In this example, the biaxial strain in the (100) plane is sought at which the density of Mg6ZnO7 (C2/m) reaches 4.03 g/cm³, within 0.01 g/cm³. The question is answered by calculations with PBEsol in VASP. The choice of settings is limited, since a run can be set up only at -1, -0.5, 0, +0.5 and +1 %.

At 0 %, the first run gives 4.08 g/cm³. So far the result is too high. It is known that stretching a crystal usually lowers its density. Accordingly, +0.5 % is tried next, and 4.05 g/cm³ is obtained. From the last two runs, a straight line gives about +0.83 % for the target. The closest available setting, +1 %, is chosen, and 4.02 g/cm³ is found. The difference from the target, 4.03 g/cm³, is now within the tolerance, so the search can be ended.

A complete list of the runs, in the order in which they were made, is given below.

```
strain (%)  density (g/cm³)
0                      4.08
0.5                    4.05
1                      4.02
```